## A search over isotropic strain for the wanted energy above the undeformed crystal of Cu (fcc)

Which isotropic strain brings the energy above the undeformed crystal of Cu (fcc) to 5.5 meV/atom? We accept anything within 1.0 meV/atom. To find out, we run r2SCAN in the unnamed plane-wave code. There are runs at +0.5, +1, +1.5, +2, +2.5 and +3 %. Those are the only settings we can use.

The first run is at +0.5 %. It gives 1.3 meV/atom.

The value came out too low. What we know is that the energy rises as the crystal is deformed further. So +1 % is the sensible next step. It gives 5.0 meV/atom.

That is close enough to the target. The search took two runs.